Matching a wanted Young's modulus within crystals that contain mercury

Among 10 crystals that contain mercury, find one with a Young's modulus of 83.18 GPa (tolerance 0.70 GPa). Calculations: PET-MAD-S 1.6 in UPET 0.3.1, one candidate per run.

Each candidate's mean nearest-neighbour distance, from earlier calculations:

| candidate | structure | mean nearest-neighbour distance (Å) |
|---|---|---|
| LaTlHg2 | Heusler | 3.2361 |
| Sr2HgPt | R3m | 3.0036 |
| MgCdHgTe3 | P3m1 | 2.8180 |
| TiCu2HgTe4 | I-42m | 2.6240 |
| Zn2Cd3HgTe6 | P1 | 2.7111 |
| Cs2HgTeS | Pmc2_1 | 2.9171 |
| Hg2PbP2 | P-4m2 | 2.8161 |
| HgSnN2 | R3m | 2.1016 |
| CdHgTeS | P3m1 | 2.6354 |
| Mg4Cd5HgTe10 | C222 | 2.8120 |

For crystals that contain mercury, previous calculations show mean nearest-neighbour distance and Young's modulus mostly moving in opposite directions: a larger mean nearest-neighbour distance, a lower Young's modulus. The choice follows from that.

Starting with Sr2HgPt: 31.03 GPa. Too low. A smaller mean nearest-neighbour distance should help, so the next candidate is HgSnN2, with a mean nearest-neighbour distance of 2.1016 Å. It gives 83.40 GPa. That is the one, so no further candidates need to be checked.